### Search over biaxial strain in the (0001) plane for a target minimum direct gap of InAlSb2 (R3m)

The aim was to find the biaxial strain in the (0001) plane at which the minimum direct gap of InAlSb2 (R3m) reached 0.72 eV, within 0.01 eV. This was determined by calculations with r2SCAN in VASP. No settings other than -2, -1, 0, +1 and +2 % could be used for the runs.

The search began at -1 %, where the result was 0.88 eV.
The result exceeded the target. With only one run, the direction of change was not yet known, so a further run was made at 0 %, which gave 0.84 eV.
From a linear estimate based on the last two runs, the target was expected at about +3.0 %. The next run, at +2 %, gave 0.71 eV.
This met the target of 0.72 eV within the tolerance, and no further runs were made.